To determine the share of Sr replaced by Ba at which SrSnO3 (Imma) attains a density of 6.33 g/cm³, within 0.04 g/cm³, a series of SevenNet-l3i5 calculations was carried out in SevenNet. Calculations are available only at 0, 25, 75 and 100 %, so the search is confined to these settings.

Starting at 75 %, the calculation gives 6.69 g/cm³.

This is too high, and a single run does not show in which direction to move, so a second calculation is made at 25 %. It gives 6.31 g/cm³.

That result falls within the tolerance, which brought the search to an end.

By interpolation, the value would equal 6.33 g/cm³ precisely at approximately 27.6 %.